Finding a crystal with a target formation energy among crystals that contain zirconium

We want to find, among 10 crystals that contain zirconium, one with a formation energy of -2.0764 eV/atom (within 0.1000 eV/atom). Each candidate is calculated in turn using PBEsol in VASP.

Each candidate's mean atomic mass is known beforehand and shown below.

| candidate | structure | mean atomic mass (u) |
|---|---|---|
| ZrZn3 | Cu3Au type | 71.8 |
| ZrTi3O8 | Cm | 30.2 |
| ZrTa | CsCl type | 136.1 |
| Zr2HfTiN4 | C2/m | 58.1 |
| Zr4Ge3Sn | P3m1 | 87.7 |
| ZrVCoSi2 | I-4m2 | 51.5 |
| Zr2Ta2ReW | C2/m | 152.4 |
| ZrHf2NbO8 | Cmmm | 55.8 |
| ZrZn4Sb2P2 | P4/mmm | 73.1 |
| ZrTi2SnO8 | Pmm2 | 36.1 |

Earlier results show that, for crystals that contain zirconium, those with a higher mean atomic mass mostly have a higher formation energy. The choice of candidates follows this.

The first candidate, Zr4Ge3Sn, gives -0.1422 eV/atom.

Since the result is too high, I moved to a crystal with a lower mean atomic mass, namely ZrTi2SnO8 (36.1 u), which gives -2.7856 eV/atom.

Drawing a straight line through the last two points, the target corresponds to a mean atomic mass near 49.9 u. The nearest remaining crystal is ZrVCoSi2 (51.5 u), which gives -0.6170 eV/atom.

After three runs, the search ends without a match. Going by the results so far and the rule that guided the search, the crystal we want should have a mean atomic mass between 36.1 u and 51.5 u, but none of the candidates left untried falls in that range. The closest result was that of ZrTi2SnO8, at -2.7856 eV/atom.